Target: a band gap of 3.2 eV, within 0.2 eV, among 13 crystals that contain sodium. Candidates are calculated sequentially with LDA in VASP 6.6.1. These calculations start from structures that had already been relaxed with PBE.

Each candidate's mean atomic mass has already been determined and is shown in the following table.

```
candidate   structure  mean atomic mass (u)
NaF         rock salt                 20.99
KNaPdH4         I-4m2                 24.65
Na2MnSnTe4         Cm                 91.25
NaScAg2As2      P-62m                 72.26
NaAgPdH4        I-4m2                 34.47
NaLaZr2O6      P4/mmm                 44.03
NaMnAsO4         Pnma                 30.98
Na2V3Cl8         R-3m                 37.11
NaYO2            R-3m                 35.97
Na3TaH6O7          R3                 21.64
NaHg2          P6/mmm                141.39
Na5I2Cl3         C2/m                 47.51
NaLiNb2Se6        R32                 68.96
```

The search draws on a trend seen in earlier results for crystals that contain sodium, where a higher mean atomic mass mostly comes with a smaller band gap.

The search starts with NaScAg2As2. Its band gap comes out at 0.0 eV. Since the value is too low, NaF is tried next because of its lower mean atomic mass of 20.99 u. Its result is 5.7 eV. A straight line through the last two results puts the target at a mean atomic mass of about 43.48 u. Of the remaining candidates, NaLaZr2O6 comes closest (44.03 u), and it gives 3.0 eV. With this result inside the tolerance, the crystal sought has been found.